**Searching crystals that contain hafnium for a crystal with the wanted effective electron mass**

The task is to find, among 9 crystals that contain hafnium, one whose effective electron mass is 0.31 mₑ, within 0.02 mₑ. I calculate candidates one by one with PBE in FLEUR MaX-R8.1. For the structures, I rely on relaxations done with r2SCAN before the present calculations.

We already have the minimum direct gap for every candidate from earlier calculations. They are:

| candidate | structure | minimum direct gap (eV) |
|---|---|---|
| CaHfO3 | cubic perovskite | 3.934 |
| HfSiC2 | P3m1 | 1.357 |
| Ba2HfTiO6 | Fm-3m | 2.480 |
| NaLaHf2O6 | Fm-3m | 2.744 |
| HfSnC2 | P-4m2 | 0.955 |
| HfAl2PbO6 | P4/mmm | 3.080 |
| HfO2 | fluorite | 3.827 |
| HfSnSO2 | P4/mmm | 0.732 |
| Mg2ZrHfO6 | Fm-3m | 0.785 |

The choice follows a trend from earlier results for crystals that contain hafnium: a larger minimum direct gap mostly comes with a larger effective electron mass.

1. For NaLaHf2O6, the first candidate, the effective electron mass comes out at 3.42 mₑ.
2. Too high, so I move to a smaller minimum direct gap. HfSnSO2 has 0.732 eV and comes out at 0.13 mₑ.
3. A straight line through the last two results puts the target at a minimum direct gap of about 0.842 eV. Of the crystals left, Mg2ZrHfO6 comes nearest (0.785 eV), and it gives 0.24 mₑ.
4. That is too low, so I take a crystal with a larger minimum direct gap next: HfSnC2, whose minimum direct gap is 0.955 eV. It gives 0.31 mₑ.

This meets the target 0.31 mₑ within the tolerance, and the search ends with this crystal.